Problem: find a crystal among 11 crystals that contain niobium with a formation energy of −1.695 eV/atom, within 0.080 eV/atom. Method: calculate the formation energy with r2SCAN in VASP 6.6.1, candidate by candidate. The mean nearest-neighbour distance of the candidates, from earlier calculations, is as follows.

| candidate | structure | mean nearest-neighbour distance (Å) |
|---|---|---|
| NbPbNO2 | P4/mmm | 2.19 |
| Ti2NbW3N6 | P3m1 | 2.17 |
| RbKNb2O6 | I4mm | 2.10 |
| Nb2Mo3 | I4/mmm | 2.76 |
| TiNbCu2 | P4mm | 2.59 |
| HfNb2N3 | P4/mmm | 2.20 |
| TiNbAl6 | C2/m | 2.70 |
| TiTa2Nb3N6 | P3m1 | 2.21 |
| NbCuO3 | R-3c | 1.98 |
| Hf2NbN3 | Cmmm | 2.20 |
| NbCd2SbAs4 | Pmm2 | 2.57 |

For crystals that contain niobium, earlier results show that mean nearest-neighbour distance and formation energy mostly rise together: a larger mean nearest-neighbour distance usually means a higher formation energy. The choice follows from this. The first candidate is HfNb2N3, with a formation energy of −1.442 eV/atom. The value exceeds the target, which points to a crystal with a smaller mean nearest-neighbour distance. RbKNb2O6 has 2.10 Å, and its calculation gives −2.784 eV/atom. A linear estimate based on the last two results points to a mean nearest-neighbour distance of about 2.18 Å. We take NbPbNO2, whose mean nearest-neighbour distance of 2.19 Å is closest among those left, and get −1.646 eV/atom. This crystal meets the target of −1.695 eV/atom within the tolerance, so it is the one we wanted.